Which of these 11 films with (001) faces reaches an electron affinity of 5.176 eV, to within 0.100 eV? Candidates were calculated one by one, PBEsol in GPAW 26.7.0. The table lists the mean nearest-neighbour distance for each candidate, from previous calculations.

```
candidate,crystal structure,film,mean nearest-neighbour distance (Å)
SnF2(001),P4_12_12,10.3 Å,2.09
In3Au2I5(001),–,"12 Å, Au at the surface",2.90
SiGeO4(001),P-42_1m,5.6 Å,1.70
BaPtGe(001),P2_13,6.7 Å,2.61
CsI(001),rock salt,3.8 Å,3.82
MgS(001),rock salt,15.5 Å,2.56
CaSe(001),rock salt,5.9 Å,2.89
ZrHfO4(001),P2_1/c,8.0 Å,2.01
CdSnO3(001),Pnma,5.5 Å,2.06
CsReO4(001),I4_1/amd,14.7 Å,1.95
Al2O3(001),C2/m,16.4 Å,1.78
```

Earlier results for films with (001) faces show that those with a larger mean nearest-neighbour distance mostly have a smaller electron affinity. That guides the choice here.

Starting with SnF2(001), the electron affinity comes out as 2.638 eV. The result is too low. Al2O3(001), whose mean nearest-neighbour distance is 1.78 Å and so smaller, gives 3.853 eV. Too low. Moving to a smaller mean nearest-neighbour distance, I ran SiGeO4(001) (mean nearest-neighbour distance 1.70 Å) and got 5.242 eV. This crystal meets the target within the tolerance. Total: three runs.